The aim is to find the share of In replaced by Al for which In4As3P (Amm2) has a density of 5.095 g/cm³, to within 0.090 g/cm³. Calculations with SevenNet-l3i5, carried out in SevenNet, serve this purpose. Only the settings 0, 25, 50, 75 and 100 % are accessible to calculation.

An initial calculation at 25 % yields 4.771 g/cm³. As the value is too low and the direction of change is not yet known, a second run at 0 % is performed, with a result of 5.141 g/cm³.

With this result the target of 5.095 g/cm³ is met within the tolerance, and the search is complete. Interpolating between the calculated points, the target of exactly 5.095 g/cm³ would be reached at approximately 3.1 %.